The aim is to find, among 10 crystals that contain lutetium, one with an electronic permittivity of 4.355, within 0.030. Candidates are calculated one after the other with LDA in VASP. The table lists the minimum direct gap of every candidate, taken from earlier calculations.

| candidate | minimum direct gap (eV) |
|---|---|
| LuGaO3 (R3c) | 3.9 |
| LuTaO4 (I-4m2) | 2.9 |
| LuYO3 (P3m1) | 4.6 |
| LuTaO4 (P-4m2) | 2.8 |
| LaLuAl2O6 (R32) | 4.9 |
| Lu2O3 (P-3m1) | 4.5 |
| LuAlO3 (R32) | 4.3 |
| LuTaSi2O8 (I-4m2) | 3.7 |
| Lu2MgO4 (I4/mmm) | 3.5 |
| La2LuAlO6 (R-3) | 4.2 |

The choice of the next candidate follows a trend from earlier results for crystals that contain lutetium: where the minimum direct gap is larger, the electronic permittivity is mostly lower.

For LuYO3, the first candidate, the electronic permittivity is 4.455. This is too high, so the next candidate has a larger minimum direct gap: LaLuAl2O6, with 4.9 eV. It gives 4.352. With this result inside the tolerance, the crystal is identified and the search is complete after two runs.